## Effective electron mass as a criterion for choosing among crystals of space group Imm2 that contain sulfur

Among 14 crystals of space group Imm2 that contain sulfur, one is sought whose effective electron mass equals 0.089 mₑ to within 0.006 mₑ. Candidates are calculated in turn with PBEsol, using VASP.

The minimum direct gap of each candidate, known from earlier calculations, is listed in the table below.

| candidate | minimum direct gap (eV) |
|---|---|
| MgCd2SeS2 | 1.5 |
| Zn3TeSeS | 1.0 |
| Mg7SeS6 | 2.8 |
| ZnCd4Se2S3 | 0.7 |
| Zn3Se2S | 1.4 |
| Mg3SeS2 | 2.8 |
| MgZn2SeS2 | 2.0 |
| Zn2BeSe2S | 2.0 |
| Na3LiZn2S4 | 1.6 |
| In2Se2S | 0.7 |
| Al2Se2S | 2.1 |
| Zn2BeSeS2 | 2.6 |
| Ga2Se2S | 1.3 |
| MgHg2S3 | 0.5 |

The selection is guided by a trend found earlier for crystals of space group Imm2 that contain sulfur: those with a larger minimum direct gap tend to have a larger effective electron mass. The first calculation concerns Zn2BeSeS2, and the result is 0.196 mₑ. The value lies above the target. The search therefore turns to Na3LiZn2S4, whose minimum direct gap of 1.6 eV is smaller, and obtains 0.225 mₑ. Against the expected tendency, Na3LiZn2S4 lies further from the target. Evidently the minimum direct gap does not determine the result alone. The search proceeds. Being too high, this result points to a crystal with a smaller minimum direct gap. The choice falls on MgHg2S3 (0.5 eV), which yields 0.085 mₑ. Its value lies within the tolerance, and this crystal is accordingly the one that was sought. The search required three runs.